The question is at which share of Si replaced by Ge the lattice parameter a of Si (diamond) reaches 5.468 Å, within 0.010 Å. Calculations with PET-OMat-S in UPET answer it. No settings other than 0, 12.5, 50, 87.5 and 100 % were accessible to the calculations.

The first run, at 12.5 %, gives 5.497 Å. Since the value is too high and one run leaves the direction open, the next run is at 87.5 %, giving 5.722 Å. By a linear estimate from the last two runs, the target lies at about 3 %. The nearest setting, 0 %, yields 5.467 Å. This falls within the tolerance, which concludes the search.

The following table gives all runs in the order of their execution.

| share replaced (%) | a (Å) |
|---|---|
| 12.5 | 5.497 |
| 87.5 | 5.722 |
| 0 | 5.467 |